For PbSe (single layer), the aim is to locate the share of Se replaced by S at which the lattice parameter a equals 4.312 Å within 0.007 Å. The runs below were done with r2SCAN in VASP. Calculations for this entry are available only at 0, 37.5, 50, 87.5 and 100 %.

The search begins at 100 %, where the result is 4.218 Å. The opening run sat at the end of the available range and fell short of the target. Only one direction is left to try, so 50 % follows, with a result of 4.310 Å. With this the result falls inside the tolerance, so no further runs are needed.